The task: find, among 8 films with (100) faces that contain germanium, a crystal whose electron affinity is 3.663 eV within 0.050 eV. We run LDA in SIESTA, one candidate at a time. Structure relaxation was done first, with PBE, and the values here build on those structures. Earlier calculations give the band gap of each candidate. The table below lists them.

| candidate | crystal structure | film | band gap (eV) |
|---|---|---|---|
| MgGeN2(100) | Pna2_1 | 5.6 Å | 1.442 |
| Si3Ge2C(100) | Imm2 | 3.6 Å | 0.819 |
| SiGe5(100) | I-4m2 | 4.0 Å, H-capped | 1.800 |
| Ge4Se5S3(100) | C2 | 10.2 Å | 1.197 |
| Si3GeC2(100) | C2 | 10.2 Å | 0.197 |
| Ge3Sn(100) | Pmn2_1 | 6.3 Å, H-capped | 1.721 |
| Si5Ge(100) | Imm2 | 7.8 Å, H-capped | 1.129 |
| SiGe2Sn(100) | C2/m | 6.8 Å, H-capped | 0.154 |

Earlier results for films with (100) faces that contain germanium show that those with a larger band gap mostly have a smaller electron affinity. We use this to choose the next candidate.

For SiGe5(100), the first candidate, the electron affinity is 3.231 eV. That is too low, so the next pick has a smaller band gap: MgGeN2(100), at 1.442 eV. It gives 3.626 eV. This is the crystal we were after, found after two runs.